The aim of this part is to find the strain along [010] under uniaxial stress at which the volume per atom of Cd4Te2SeS (Pm) reaches 31.60 Å³, to within 0.01 Å³, using PBE calculations in GPAW 26.7.0. Only the settings -0.5, 0, +0.5 and +1 % were available for the runs.

At 0 %, the first calculation gives 31.65 Å³.

Physics gives a clear hint here: stretching a crystal usually gives it more volume. With the value too high, the next setting to try was −0.5 %, and it produced 31.60 Å³.

This meets the target of 31.60 Å³ within the tolerance, which brought the search to an end.